**Screening of crystals of space group I4mm for a target maximum zone-centre phonon frequency without LO shift**

Among 10 crystals of space group I4mm, a crystal with a maximum zone-centre phonon frequency without LO shift of 679.69 cm⁻¹ within 20.00 cm⁻¹ is sought. The maximum zone-centre phonon frequency without LO shift is calculated for one candidate at a time, with MACE-MPA-0 in MACE. Values of mean atomic mass, already known, are tabulated for the candidates below.

```
candidate,mean atomic mass (u)
Fe2CoNi2,57.60
Ba3VRhO7,56.49
KNa2LiO2,20.67
Hf2Ta3Nb2C7,83.55
Ti2SnN2O,43.08
YScInN3,48.45
YScAlN3,33.81
Pd4SiGe3,83.96
YScGaN3,40.93
CaRuPbO4,58.91
```

Earlier results for crystals of space group I4mm show that those with a higher mean atomic mass mostly have a lower maximum zone-centre phonon frequency without LO shift. For crystals of space group I4mm, this is used to guide the choice.

1. The search starts with Ba3VRhO7, which gives 559.24 cm⁻¹.
2. With the result too low, Ti2SnN2O is calculated next, as its mean atomic mass of 43.08 u is lower. The value obtained is 607.97 cm⁻¹.
3. A straight line through the last two results puts the target at a mean atomic mass of about 23.34 u. Of the remaining candidates, KNa2LiO2 comes nearest (20.67 u) and gives 839.13 cm⁻¹.
4. From a straight line through the two most recent points, a mean atomic mass of about 36.13 u is expected to meet the target. Among those left, YScAlN3 (33.81 u) is nearest, and its result is 685.87 cm⁻¹.

The crystal sought is thereby found, and no further candidates are examined.